At what biaxial strain in the (001) plane does the mean nearest-neighbour distance of Ti3N2O3 (Cmc2_1) reach 1.9406 Å, within 0.0006 Å? To be settled by PBE calculations in VASP. Possible settings for the runs: 0, +0.8, +1.6 and +2.4 % only.

Starting at +0.8 % gives 1.9387 Å. +2.4 % next, because the value is too low and stretching a crystal usually moves its atoms apart. Result: 1.9440 Å. The last two runs, joined by a straight line, meet the target at roughly +1.37 %. Using +1.6 %, the nearest available, gives 1.9417 Å. Search ended without a match. The target (1.9406 Å) falls between the results for +0.8 % and +1.6 %, which are adjacent settings, yet both are outside tolerance. +1.6 % comes nearest with 1.9417 Å. Linear interpolation puts the target at roughly +1.31 %.